The task is to find, among 14 crystals of three elements, a crystal whose minimum direct gap is 2.144 eV, with a tolerance of 0.200 eV. Each candidate is calculated in turn using PBE+D3(BJ) in GPAW. The geometries were not relaxed with the method used here but beforehand with PBE.

For each candidate we already know the mean atomic mass, as listed below.

```json
[
  {"candidate": "Al2SeS", "structure": "Pmn2_1", "mean atomic mass (u)": 41.2},
  {"candidate": "LiBC", "structure": "P6_3/mmc", "mean atomic mass (u)": 9.9},
  {"candidate": "Ga8SbP7", "structure": "Cm", "mean atomic mass (u)": 56.0},
  {"candidate": "Ge2SiN4", "structure": "Imma", "mean atomic mass (u)": 32.8},
  {"candidate": "MgZn3S4", "structure": "Cm", "mean atomic mass (u)": 43.6},
  {"candidate": "LiCuH2", "structure": "I-42d", "mean atomic mass (u)": 18.1},
  {"candidate": "AlGa3Se6", "structure": "Cm", "mean atomic mass (u)": 71.0},
  {"candidate": "SiGeO4", "structure": "C2", "mean atomic mass (u)": 27.5},
  {"candidate": "Cs2SnI6", "structure": "Fm-3m", "mean atomic mass (u)": 127.3},
  {"candidate": "Si3GeO8", "structure": "C2/m", "mean atomic mass (u)": 23.7},
  {"candidate": "Zn2CdS3", "structure": "Imm2", "mean atomic mass (u)": 56.6},
  {"candidate": "Si5P6O25", "structure": "R-3", "mean atomic mass (u)": 20.2},
  {"candidate": "Ca3CdF8", "structure": "Cmmm", "mean atomic mass (u)": 32.1},
  {"candidate": "GaAlAs2", "structure": "P-4m2", "mean atomic mass (u)": 61.6}
]
```

For crystals of three elements, previous results indicate that the minimum direct gap is mostly smaller where the mean atomic mass is higher. The search makes use of this when choosing the next crystal.

First, Si5P6O25 is calculated, giving 5.620 eV.

Since the value exceeds the target, the next candidate should have a higher mean atomic mass. This is GaAlAs2, at 61.6 u, which yields 0.916 eV.

From the last two results, a straight line suggests a mean atomic mass of about 50.8 u. The remaining candidate closest to this is Ga8SbP7 (56.0 u), giving 0.464 eV.

With Ga8SbP7 the value moved in the wrong direction, which shows that mean atomic mass does not decide everything. The search continues. As the result lies below the target, the next choice is SiGeO4, with a lower mean atomic mass of 27.5 u. It gives 4.228 eV.

Assuming a straight line through the last two results gives an estimated mean atomic mass of 43.3 u. Of the candidates still open, MgZn3S4, with 43.6 u, is closest. It gives 2.250 eV.

This crystal is therefore the one we were looking for, and no further candidates need checking.